Searching crystals that contain oxygen for a set shear modulus

Which of 10 crystals that contain oxygen had a shear modulus of 57 GPa, within 2 GPa? We calculated one candidate after another with MACE-MPA-0 in MACE. Each candidate's formation energy, taken from earlier calculations, is given in the table.

```
candidate          structure  formation energy (eV/atom)
HfNb3O8                 Cmmm                     -2.8380
Ga2Si2O7                C2/c                     -2.4983
SrPbO3                  Cmcm                     -1.8715
HfSnO3      cubic perovskite                     -2.5922
Ba2BiAsO6              Fm-3m                     -2.0709
KTa2AgO6              P4/mmm                     -2.4799
KRu2BiO6              P4/mmm                     -1.2071
Ca2AlAuO4             P4/mmm                     -1.9935
AuSbO2                  R-3m                     -0.7386
BaSrZrTiO6              Pmmm                     -3.2943
```

Earlier results for crystals that contain oxygen showed that those with a higher formation energy mostly had a lower shear modulus, and this guided the choice.

The shear modulus of HfNb3O8, the first candidate, was 78 GPa. The result was above the target, so Ba2BiAsO6 came next, at a higher formation energy of -2.0709 eV/atom. It gave 58 GPa. It met the target of 57 GPa, so no further crystals were examined.